Task: find the thickness of a film with (10-10) faces at which the minimum direct gap of CdS (wurtzite) reaches 2.501 eV, within 0.030 eV. Calculations with HSE06@PBE in GPAW answer this. The crystal structures were relaxed beforehand with r2SCAN. The available settings are 3.6, 7.1, 10.7 and 14.3 Å, and nothing in between can be run.

The first run, at 3.6 Å, gives 2.892 eV.

Already at an end of the range, the first run gave a value that is too high. That leaves settings on one side only. Next is 7.1 Å, which gives 2.486 eV. Here the search ends, since the result is within the tolerance.